### Selecting from crystals of space group Pmc2_1 by band gap

Among 9 crystals of space group Pmc2_1, which reaches a band gap of 2.30 eV to within 0.09 eV? Calculations with VASP 6.6.1 at the HSEsol level, one crystal at a time, decide it. These calculations use structures relaxed with PBE.

Listed below is the mean atomic mass of each candidate, already known:

```
candidate,mean atomic mass (u)
MgZnSnO4,38.9
ZnCdSnO4,51.5
Cu2IF,68.2
ZrSiO4,30.6
Cu2IBr,83.5
MgZn3O4,35.6
GaAlN2,31.2
Cu2ICl,72.4
Cd2SeS,84.0
```

Earlier results for crystals of space group Pmc2_1 show that those with a higher mean atomic mass mostly have a smaller band gap, which guides the choice.

First up is Cu2IF: 2.43 eV. Too high. Next is Cu2ICl, with the higher mean atomic mass of 72.4 u, giving 2.27 eV. That matches 2.30 eV within tolerance, and this crystal is the one looked for, found after two runs.